I want the share of Au replaced by Ag at which RbAuC2N2 (R-3) has a formation energy of −0.055 eV/atom, to within 0.004 eV/atom. To find it, I run PBE calculations in Quantum ESPRESSO. Only the following settings can be computed: 0, 33.3, 66.7 and 100 %.

A first run at 66.7 % yields −0.081 eV/atom. Since the result is too low and a single run shows no direction, I add a run at 100 %. It yields −0.053 eV/atom. The result lies within the tolerance, and I end the search. If I interpolate between the runs, the value −0.055 eV/atom falls at about 97.6 %.